Task: find the biaxial strain in the (010) plane at which the band gap of Mg2SiGeO6 (Cc) reaches 3.33 eV within 0.01 eV, using WC calculations in GPAW. The crystal structures were relaxed beforehand with PBEsol. Runs can be made at -2.4, -1.2, 0, +1.2 and +2.4 % only.

The first run, at 0 %, gives 3.26 eV. This is too low. To find the direction, a second run at -1.2 % gives 3.30 eV.

A straight line through the last two runs reaches the target near -2.1 %. The nearest available setting, -2.4 %, gives 3.33 eV. This is within the tolerance of the target, so the search ends.

The table below gathers these runs in sequence.

| strain (%) | band gap (eV) |
|---|---|
| 0 | 3.26 |
| -1.2 | 3.30 |
| -2.4 | 3.33 |